The target was a maximum lasting d-shell moment of 0.04 μB, within 0.01 μB, and the candidates were 8 crystals of space group I4mm. I calculated them one at a time with PBEsol+DMFT in w2dynamics 1.1.5 on the bands of Quantum ESPRESSO 7.5. The structures were not relaxed in these runs, as that had already been done with r2SCAN. The calculations assume a paramagnet at 600 K. Earlier calculations had given the maximum instantaneous d-shell moment for every candidate, listed below.

```
candidate     max. instantaneous moment of a d shell (μB)
Ta2V2Si4AsP3                                         1.79
Ta2V2Si4As3P                                         1.79
Nb2V2Si4As3P                                         1.80
Ca3HfCrO7                                            2.32
Ti2V2Si4As3P                                         1.82
SrRhGe3                                              1.14
MnAlRe                                               1.93
Ta4Cr3RuN4                                           1.94
```

Among crystals of space group I4mm, earlier results showed maximum instantaneous d-shell moment and maximum lasting d-shell moment mostly rising together: a larger maximum instantaneous d-shell moment usually meant a larger maximum lasting d-shell moment. This guided the choice.

1. I started with Ta2V2Si4AsP3, which gave 0.08 μB.
2. Since the value was too high, I went for SrRhGe3, with a smaller maximum instantaneous d-shell moment of 1.14 μB. It came out at 0.04 μB.

That was within the tolerance of the target, so this crystal was the one I was looking for.